**Finding the pressure at which SrMgH4 (Cmc2_1) reaches a target lattice parameter b**

Calculations with SevenNet-l3i5 in SevenNet were used to determine the pressure at which SrMgH4 (Cmc2_1) attains a lattice parameter b of 13.28 Å, within 0.03 Å. Only the settings 0, 2, 4 and 6 GPa are accessible in the present set of runs.

Our initial setting of 0 GPa gives 13.58 Å.

At this stage the result was too high. It is known that pressure usually shortens the lattice parameters, so 4 GPa was chosen next, giving 13.07 Å.

The linear estimate from the last two runs is about 2.4 GPa. Choosing the nearest setting, 2 GPa, gives 13.29 Å.

This meets the target: at 2 GPa, the value is 13.29 Å, after three runs in total.